Search among crystals that contain phosphorus for a target band gap

The question is which of 10 crystals that contain phosphorus has a band gap of 0.310 eV, within 0.060 eV. The band gap is calculated with revTPSS in VASP, one candidate at a time. Structures were not relaxed in this step. They had been relaxed beforehand with PBEsol. The candidates and their known mean atomic masses are as follows.

<table>
<tr><th>candidate</th><th>mean atomic mass (u)</th></tr>
<tr><td>AlIn3Sb2PN (Pmm2)</td><td>82.49</td></tr>
<tr><td>AlGa2AsP2 (I-4m2)</td><td>50.55</td></tr>
<tr><td>In3AsP2 (P3m1)</td><td>80.22</td></tr>
<tr><td>Al4P2TeSe (Fmm2)</td><td>47.06</td></tr>
<tr><td>P3N5 (Imm2)</td><td>20.37</td></tr>
<tr><td>Al2AsP (P-4m2)</td><td>39.96</td></tr>
<tr><td>InP (wurtzite)</td><td>72.90</td></tr>
<tr><td>Zr2TaP3 (I4/mmm)</td><td>76.05</td></tr>
<tr><td>AlGa2P3 (Cm)</td><td>43.23</td></tr>
<tr><td>LaPd2P2 (I4/mmm)</td><td>82.74</td></tr>
</table>

Guide for the search: earlier results for crystals that contain phosphorus. In these, the band gap is mostly smaller where the mean atomic mass is higher.

The search starts with AlGa2P3. The calculated band gap is 1.551 eV. Too high. The next pick is InP, whose mean atomic mass is higher, at 72.90 u. It gives 0.873 eV. The last result is too high. A crystal with a higher mean atomic mass is next. This is LaPd2P2, with a mean atomic mass of 82.74 u. It gives 0.000 eV. A linear estimate from the last two results gives a mean atomic mass of about 79.25 u. The closest remaining candidate is In3AsP2, with 80.22 u. Its result is 0.351 eV. The condition is fulfilled by this crystal. No further candidates are examined.